Using SevenNet-l3i5 in SevenNet, we will calculate the Debye temperature of 14 crystals that contain gallium one by one until we find one at 242.39 K, allowing a deviation of 10.00 K. Before we start, let's look at the volume per atom of each candidate, as found in earlier calculations.

```
candidate           volume per atom (Å³)
Ga2InAsP2 (Cm)                      23.6
YSc2GaN4 (I4/mmm)                   12.1
Ga3AsPN (P3m1)                      18.6
Lu3GaO6 (R-3)                       12.9
Sc2GaInO6 (P-6m2)                   12.4
ScGaP2O8 (P-4)                      18.0
SrTiGaIr (F-43m)                    17.8
Zn2GaAgS4 (Pmn2_1)                  21.2
Ga6InSb5P2 (R3m)                    27.5
Al2Ga4PN5 (P1)                      12.5
ScAl2Ga2N5 (R3m)                    11.9
Ga4In4SbAs6P (Pm)                   27.1
Al2Ga3InN6 (P31m)                   11.9
GaN (zinc blende)                   11.8
```

Since earlier results for crystals that contain gallium show that a larger volume per atom mostly comes with a lower Debye temperature, the volume per atom gives us a hint about where to look.

First on the list is ScGaP2O8, which gives a Debye temperature of 307.61 K.

Because the result is too high, we choose Zn2GaAgS4, whose volume per atom of 21.2 Å³ is larger. Its result is 279.54 K.

From the last two results, a linear estimate points to a volume per atom of roughly 25.4 Å³. We try Ga4In4SbAs6P, whose volume per atom of 27.1 Å³ is nearest, and obtain 241.98 K.

This is the crystal we were looking for, so the search is finished.